# Screening of crystals that contain germanium for a target band gap

Which of 9 crystals that contain germanium has a band gap of 3.938 eV within 0.080 eV? To answer this, candidates were calculated one after another using rSCAN as implemented in GPAW. The crystal structures had previously been relaxed with PBE.

The table below lists the candidates together with their mean atomic mass, which is known in advance.

```
candidate      structure  mean atomic mass (u)
TiGe         zinc blende                 60.25
GeSnO4              Pmmm                 42.56
SiGe                Pmma                 50.36
Ti3NbSi2Ge2         Pmmm                 54.74
GeO2                C2/c                 34.88
SiGeSn2O8            I-4                 38.84
Ni2Pt2SiGe3           Pm                 94.19
Pt2Ru2Si3Ge           Pm                 93.65
SiGe2SnS5             Cm                 50.26
```

The choice of the next candidate draws on earlier results for crystals that contain germanium, in which a higher mean atomic mass was mostly accompanied by a smaller band gap.

The first calculation, for Ti3NbSi2Ge2, yields a band gap of 0.000 eV.

This is too low, so a crystal with a lower mean atomic mass was chosen next: GeO2, with a mean atomic mass of 34.88 u. It gives 3.991 eV.

This is the crystal sought, identified after two runs.